Finding a wanted substitution energy among palladium-doped crystals

My question here is which of 12 palladium-doped crystals reaches a substitution energy of -1.1 eV, with a tolerance of 0.2 eV. I answered it by calculating candidates one after another with PET-OMAD-S in UPET. I begin with the distance to the site's neighbours of the candidates, known from earlier calculations and given in the table below.

```
candidate   crystal structure                                                              defect  mean distance to neighbours (Å)
Li2NbOsO6                  R3                                          Pd-doped, cell of 40 atoms                           2.1173
TiPt3                P6_3/mmc                                          Pd-doped, cell of 32 atoms                           2.7527
Pt                        fcc                                          Pd-doped, cell of 27 atoms                           2.7604
PtMo3                   Pm-3n                                          Pd-doped, cell of 32 atoms                           2.7665
In2Pt            antifluorite                                          Pd-doped, cell of 24 atoms                           2.7545
Li2ZnCdP2                 R3m  Pd-doped, +2% biaxial strain in the (0001) plane, cell of 24 atoms                           2.4981
NiPt4Si5                 P3m1                                          Pd-doped, cell of 30 atoms                           2.5594
ZrAg                   P4/nmm                                          Pd-doped, cell of 32 atoms                           3.0754
MoN                    P6_3mc                                          Pd-doped, cell of 32 atoms                           2.2631
Ti6AuIr                  Pm-3                                          Pd-doped, cell of 32 atoms                           2.7953
AlCu3Ag3Sn                 Pm                                          Pd-doped, cell of 32 atoms                           2.8084
MgCu4Sn                 F-43m                                          Pd-doped, cell of 24 atoms                           2.5651
```

Among palladium-doped crystals, a larger distance to the site's neighbours has mostly gone together with a lower substitution energy in earlier results, and I let this guide my choice.

1. A first calculation, for Pd-doped NiPt4Si5, gives 0.3 eV.
2. The result is above the target. Moving to a larger distance to the site's neighbours, I took Pd-doped PtMo3, at 2.7665 Å, which gives 0.7 eV.
3. The result for Pd-doped PtMo3 does not follow the rule of thumb and lies further from the target. The distance to the site's neighbours is therefore not the only factor, and I continue. Since the value exceeds the target, the next candidate should have a larger distance to the site's neighbours. I chose Pd-doped ZrAg (3.0754 Å) and obtained -1.0 eV.

I stop here, since this crystal meets the target of -1.1 eV.